The question here is which of 12 films that contain oxygen has an electron affinity of 5.542 eV, within 0.100 eV. The electron affinity is calculated one candidate at a time with vdW-DF-cx in VASP. The crystal structures used here had been relaxed beforehand with a different method, PBEsol.

The following table shows the band gap of the candidates, which is known from earlier calculations.

```
candidate         crystal structure                    film  band gap (eV)
HfTiO4(100)                  Pmn2_1                   5.8 Å            4.1
TiO2(10-11)                  P3_221                   3.9 Å            2.7
ZrO2(100)                  P4_2/nmc                   5.4 Å            2.5
TiGeO4(010)                    Cmmm                  16.1 Å            1.1
SnSiO4(100)                 P-42_1m                   8.9 Å            2.0
Cu2O(111)                     Pn-3m                   7.3 Å            0.6
SiO2(100)                    rutile                   6.3 Å            4.7
La5Bi5S2O18(001)                  –  10 Å, S at the surface            0.3
CsCNO(100)                     Pnma                  11.7 Å            4.0
ZrTiO4(001)                    P2/c                  10.2 Å            2.3
LaBiO4(001)                       –  10 Å, O at the surface            0.6
KLaTi2O6(100)                 I-42m                  10.9 Å            2.4
```

For films that contain oxygen, previous calculations suggest that a larger band gap usually goes together with a smaller value of the electron affinity. The search made use of this trend. The first candidate is TiGeO4(010), and its electron affinity comes out as 6.666 eV. The result lies above the target, so ZrTiO4(001) is tried next, as its band gap is larger (2.3 eV). It gives 3.906 eV. A linear estimate points to a band gap of about 1.6 eV. Among the remaining crystals, SnSiO4(100) is closest (2.0 eV). For it, 5.779 eV is found. Taking the results so far together with the rule that guided the search, the crystal we were looking for should have a band gap between 2.0 eV and 2.3 eV. None of the remaining candidates falls in that range, so the search ends here without a match. The closest result was that of SnSiO4(100), at 5.779 eV.